For SiO2 (Cc), find the pressure that gives a density of 2.66 g/cm³, within 0.03 g/cm³. Method r2SCAN, program GPAW 26.7.0. Settings other than 0, 3, 6 and 9 GPa cannot be run.

Beginning at 3 GPa: 2.48 g/cm³.

The result so far is too low, and pressure raises the density. 6 GPa is therefore next and gives 2.65 g/cm³. This lies within tolerance. No further runs are needed.